### Finding a crystal with a chosen ionisation energy among sheets that contain sulfur

Here we search among crystals. There are 13 sheets that contain sulfur to choose from. We want an ionisation energy of 6.67 eV (within 0.09 eV). Each calculation uses GPAW with PBE0@PBE and covers one candidate. The structures used here were not relaxed with the same method. They had been relaxed with r2SCAN+D3(BJ) first.

Before we start, here is the band gap of each candidate, taken from earlier calculations.

```
candidate           form  band gap (eV)
WSeS            4 layers          2.087
Pd3P2S8         2 layers          3.572
ZrSn3S8     single layer          2.499
Zr2Se3S     single layer          2.137
GaS             4 layers          3.188
Sb4Se3S3        2 layers          2.141
GeSn3S8     single layer          2.733
HfS2        single layer          2.897
HfS3            2 layers          2.733
Zr2PtSnS8   single layer          2.491
Hf2Se3S     single layer          2.148
WMoS4       single layer          2.981
Bi2Sb2Te5S      2 layers          1.324
```

For sheets that contain sulfur, past results show a trend. When the band gap is larger, the ionisation energy is mostly higher as well. We let this guide the search. The first candidate is WSeS. Its ionisation energy comes out at 5.06 eV. Since the value is too low, a crystal with a larger band gap is chosen next. This is GaS, with 3.188 eV, and it gives 6.55 eV. To bring the value up, the next candidate has a larger band gap: Pd3P2S8 (3.572 eV). The result is 7.72 eV. After three runs, the search stops here. The results so far and the search rule point to a band gap between 3.188 eV and 3.572 eV. None of the untried candidates has a value in that range. The closest result was that of GaS, at 6.55 eV.